The search is for a crystal among 10 crystals of space group P-4m2 whose band gap is 1.21 eV within 0.05 eV. Calculations with LDA in FLEUR are done for one candidate at a time. The structures used were not relaxed with the present method but had been relaxed earlier with PBEsol.

The mean atomic mass is already known for every candidate and is listed below.

```
candidate   mean atomic mass (u)
Cd2TeS                        96
Li2Mg2AsP                     28
Ni3Pt3P2                     103
KTiCuN2                       36
SiGe3                         61
RbTiCuN2                      45
Zr2InBiTe2                   127
MgZnO2                        30
NaTiCuN2                      32
Al2AsP                        40
```

Previous results on crystals of space group P-4m2 were used as a guide. For these, a higher mean atomic mass has mostly been accompanied by a smaller band gap.

The first candidate is RbTiCuN2, for which a band gap of 0.78 eV is obtained.

To bring the result up, Li2Mg2AsP was tried, having a lower mean atomic mass of 28 u. It gives 1.20 eV.

The search is complete: Li2Mg2AsP gives 1.20 eV, after two runs in total.